## Matching a prescribed product of resistivity and mean free path within crystals of space group P-62m

This section identifies which of 8 crystals of space group P-62m has a product of resistivity and mean free path of 11.0 ×10⁻¹⁶ Ω m², within 0.1 ×10⁻¹⁶ Ω m². The product of resistivity and mean free path is calculated for one candidate at a time with PBEsol in VASP. Each candidate's volume per atom has been determined in earlier calculations. The values are as follows.

| candidate | volume per atom (Å³) |
|---|---|
| AlAg5 | 16.32 |
| Mg5Cd | 21.60 |
| NiRu2 | 12.45 |
| AlAu5 | 16.60 |
| CoRu2 | 12.28 |
| AlCu5 | 11.77 |
| InAg5 | 17.31 |
| Rh5Mo | 13.71 |

In earlier work on crystals of space group P-62m, crystals with a larger volume per atom were mostly found to have a larger product of resistivity and mean free path. The search uses this tendency to select candidates. The first candidate is NiRu2, with a product of resistivity and mean free path of 6.9 ×10⁻¹⁶ Ω m². This is too low, so a crystal with a larger volume per atom is taken next: Mg5Cd, whose volume per atom is 21.60 Å³. It gives 11.1 ×10⁻¹⁶ Ω m². The result matches the target of 11.0 ×10⁻¹⁶ Ω m² within the tolerance, so this is the crystal that was looked for.